**Crystals of space group Pmn2_1 that contain germanium selected by density**

Which of 13 crystals of space group Pmn2_1 that contain germanium has a density of 10.7 g/cm³, to within 0.3 g/cm³? The density is obtained candidate by candidate from r2SCAN calculations in VASP 6.6.1. Already known for all candidates is the mean atomic mass, shown in the table below.

```
candidate   mean atomic mass (u)
Pd2GeSn                   101.05
TiNiSiGe                   51.82
Si2Ge3Pb                   80.21
K3AuSi3Ge                  58.89
Ti2SiGe                    49.11
SiGe2                      57.78
Ti2Pt2SiGe                 97.77
TiPdSiGe                   63.75
PdPtSiGe                  100.55
TiPtSiGe                   85.92
Ni4SiGe3                   60.09
NiPtGe2                    99.76
CdAg2GeS4                  66.13
```

Earlier calculations on crystals of space group Pmn2_1 that contain germanium indicate that mean atomic mass and density mostly rise together: a higher mean atomic mass usually accompanies a higher density. The candidates are chosen accordingly. The initial calculation, for TiNiSiGe, yields 6.3 g/cm³. Since the result is too low, TiPtSiGe is chosen next for its higher mean atomic mass (85.92 u). Its calculation yields 9.0 g/cm³. This is too low, so a crystal with a higher mean atomic mass is taken next: NiPtGe2, whose mean atomic mass is 99.76 u. It gives 11.1 g/cm³. Following a straight line through the two most recent results leads to a mean atomic mass near 97.12 u. The next candidate is therefore Ti2Pt2SiGe, at 97.77 u, giving 10.7 g/cm³. This crystal is therefore the one sought, and the search ends.